Locating the shear strain between [001] and [100] at which MgZnO2 (P4/mmm) attains a prescribed minimum direct gap

The question here is at which shear strain between [001] and [100] the minimum direct gap of MgZnO2 (P4/mmm) reaches 2.895 eV, within 0.009 eV, and calculations with PBE in FLEUR MaX-R8.1 are used to answer it. All structures had first been relaxed with PBEsol, and the present calculations were carried out on these relaxed structures. The calculations, however, can be carried out only at the settings 0, +1.5, +3 and +4.5 %, and the answer must therefore be sought among these values.

Starting at 0 %, one obtains 2.942 eV. The search began at an end of the available settings, where the result proved too high. With every remaining option on the opposite side, the natural next step was +1.5 %, and it produced 2.895 eV. That is close enough to 2.895 eV, so no further run is needed.